**Finding the biaxial strain in the (0001) plane that gives VB2 (P6/mmm) a chosen maximum zone-centre phonon frequency without LO shift**

For VB2 (P6/mmm), the task is to find the biaxial strain in the (0001) plane at which the maximum zone-centre phonon frequency without LO shift equals 974.31 cm⁻¹ to within 6.00 cm⁻¹. The runs below are r2SCAN calculations done in VASP 6.6.1. The set of allowed settings is limited to -3, -2, -1 and 0 %.

The first run, at 0 %, gives 938.99 cm⁻¹. The first run used a setting at one end of the range, and its value came out too low. Only settings on one side remain, so the next run uses -2 %. It gives 1012.22 cm⁻¹. If we draw a straight line through the last two results, it meets the target at roughly -1.0 %. We use the closest setting, -1 %, and obtain 975.53 cm⁻¹. Since this is close enough to 974.31 cm⁻¹, the search is complete.